We look for a minimum direct gap of 5.43 eV, within 0.30 eV, among 15 crystals that contain hafnium. The minimum direct gap is calculated with DD-RSH-CAM in VASP, one candidate at a time. We did not relax the structures with the same method. That step was done with r2SCAN.

Each candidate comes with a known mean atomic mass, listed here:

```
candidate     structure  mean atomic mass (u)
Zr3HfO8           I-42m                    48
BaHfAs2O8         P-3m1                    49
BaHfP2O8          P-3m1                    42
BaHfSb2O8         P-3m1                    57
HfO2             Pca2_1                    70
HfZnN2         I4_1/amd                    68
HfS2             P2_1/c                    81
MgHfN2         I4_1/amd                    58
BaHfN2O8          P-3m1                    39
HfIrSb     half-Heusler                   164
Li2HfN2           P-3m1                    44
Ba3HfSnO7          I4mm                    68
Ca3HfSnO7          I4mm                    44
HfSe2            P2_1/c                   112
HfO2             P2_1/c                    70
```

We can lean on earlier results for crystals that contain hafnium. In those, crystals with a higher mean atomic mass mostly had a smaller minimum direct gap. The choice follows this trend. First up is HfSe2, with a minimum direct gap of 1.59 eV. This is too low, so we go to a crystal with a lower mean atomic mass. That is MgHfN2, with 58 u. Its result is 1.90 eV. We are below the target. So we look for a lower mean atomic mass. BaHfN2O8, at 39 u, gives 7.13 eV. We are above the target. So we look for a higher mean atomic mass. BaHfSb2O8, at 57 u, gives 6.08 eV. So far the results point to a window. The wanted crystal should have its mean atomic mass between 57 u and 58 u. That follows from the data and from the rule we searched by. But no untried candidate sits in that window, so the search closes empty. Closest so far: BaHfSb2O8, with 6.08 eV.